The aim is to find the biaxial strain in the (0001) plane at which Ga4SeS3 (P3m1) has a band gap of 1.794 eV, to within 0.020 eV. Calculations use r2SCAN+D3(BJ) in VASP. The crystal structures were relaxed beforehand with PBE+D3(BJ). Calculations can be done at -1.6, -0.8, 0, +0.8 and +1.6 % only.

First run: 0 %, giving 1.721 eV.

Too low. A second run at -0.8 % is needed to see the trend. It gives 1.785 eV.

The target is met within the tolerance, and the search is complete.